Selecting from films with (100) faces by electron affinity

This search goes through 9 films with (100) faces to find one with an electron affinity of 2.169 eV within 0.080 eV. The calculations use optB88-vdW in SIESTA, one crystal at a time. These calculations start from structures that had previously been relaxed with r2SCAN.

For each candidate, the band gap is already known from previous calculations. The values are:

| candidate | crystal structure | film | band gap (eV) |
|---|---|---|---|
| Sr2TiSnO6(100) | P4/mbm | 8.5 Å | 2.2 |
| AlGa2Sb3(100) | Imm2 | 8.7 Å | 0.8 |
| Ge(100) | P4_32_12 | 14.8 Å, H-capped | 1.0 |
| AlIn2As3(100) | I-4m2 | 6.3 Å | 0.5 |
| LaZnSbO(100) | P4/nmm | 8.4 Å | 0.6 |
| AlGa4As5(100) | Imm2 | 4.0 Å | 1.8 |
| LiC(100) | Immm | 9.1 Å | 3.4 |
| Mg2Cd2HgTeSe4(100) | C2 | 4.8 Å | 1.4 |
| YClO(100) | P4/nmm | 3.9 Å | 5.2 |

Earlier results for films with (100) faces show that those with a larger band gap mostly have a smaller electron affinity. This guides the choice of the next candidate. We start with AlGa2Sb3(100), which gives 3.881 eV. Since the value is too high, the next candidate is LiC(100), with a larger band gap of 3.4 eV. Its result is 2.717 eV. That is above the target, so we choose YClO(100), whose band gap of 5.2 eV is larger. It gives 2.205 eV. This is the crystal that was looked for, so the search ends here.